Screening crystals with the half-Heusler structure for a target degree of spin polarisation near the Fermi level

The question is which of 10 crystals with the half-Heusler structure has a degree of spin polarisation near the Fermi level of 96 %, within 4 %. I answer it by calculating the candidates one after another with r2SCAN in the unnamed plane-wave code.

I start from earlier calculations, which give the volume per atom for every candidate:

```
candidate  volume per atom (Å³)
MnCuSb                   18.827
MnNiSb                   17.021
FeNiSb                   16.627
MnPtSb                   19.986
DyPtBi                   25.241
MnPdSb                   19.922
MnRhSb                   18.927
HoNiSb                   21.162
DyNiSb                   21.086
MnPtSn                   19.923
```

Earlier results for crystals with the half-Heusler structure show that those with a larger volume per atom mostly have a higher degree of spin polarisation near the Fermi level, and I used this to guide my choice.

The first calculation, for MnNiSb, gives 56 %.

The value is below the target. I therefore chose MnPtSn, with its larger volume per atom of 19.923 Å³, and got 23 %.

Against the rule of thumb, MnPtSn took the result further from the target. The volume per atom is clearly not the only factor, and the search goes on. Since the result is too low, I moved to HoNiSb, whose volume per atom is larger at 21.162 Å³. The result is 89 %.

The value is too low. So the next pick is DyPtBi, whose volume per atom is larger, at 25.241 Å³. It gives 94 %.

This is the crystal I was looking for, so the search ends after four runs.